We ask which of 10 crystals of space group P3m1 that contain selenium has a formation energy of -0.13 eV/atom, within 0.01 eV/atom. The formation energy is calculated with PBE+D3(BJ) in Quantum ESPRESSO, one candidate at a time.

Earlier calculations give the mean nearest-neighbour distance of each candidate, as listed in the following table.

```
candidate   mean nearest-neighbour distance (Å)
Cd6SeS5                                  2.5477
GaIn3Se3S                                2.5819
Ga2In2Se3S                               2.5398
GaIn2Se2S2                               2.4980
Sb6Te5Se                                 3.0000
Ga3InSe4                                 2.5151
In4Se3S                                  2.6275
Al4Se3S                                  2.4180
Ga4Se3S                                  2.4345
In8Se7S                                  2.6476
```

The choice of candidates is guided by earlier results for crystals of space group P3m1 that contain selenium, in which a larger mean nearest-neighbour distance usually came with a higher formation energy.

Starting with GaIn2Se2S2, we obtain a formation energy of -0.52 eV/atom. Since the value is too low, we move to a crystal with a larger mean nearest-neighbour distance, namely Sb6Te5Se at 3.0000 Å. Its result is -0.13 eV/atom. This crystal is therefore the one being looked for, and the search stops.